Among 15 crystals of four elements, which one has a band gap close to 4.8 eV? We accept anything within 0.2 eV. Each run is an r2SCANh calculation in VASP 6.6.1. The structures were relaxed beforehand. That was done with r2SCAN. For each candidate, the mean atomic mass is already known. Here it is:

```
candidate     structure  mean atomic mass (u)
BaTiSi3O9         P-6c2                    30
CaCu2GeTe4        I-42m                    94
V2HgP4O14           P-1                    31
Al2In3Sb3As2        R3m                    91
Be2GeSnAs4          I-4                    64
ZrTi3Pd4Sn4       P-43m                    95
CdHgTeSe           Pmm2                   130
AlIn5As3P3         P3m1                    77
LaLuAl2O6         P-3m1                    46
MgZrTiO5           Amm2                    30
LaYSi2O7             C2                    36
SrHfFe2O6            R3                    47
AlGa4InSb6         P3m1                    96
Hf2NiPtGe2        P-4m2                   126
SrCuTeF          P4/nmm                    74
```

Earlier results give us a hint for crystals of four elements. Those with a higher mean atomic mass mostly have a smaller band gap. We let this guide the choice. Take SrHfFe2O6 first. It gives 3.0 eV. The result is too low, so the next mean atomic mass should be lower. BaTiSi3O9 has 30 u. It gives 4.7 eV. That is close enough to the target. This crystal is the one, and it took two runs to find.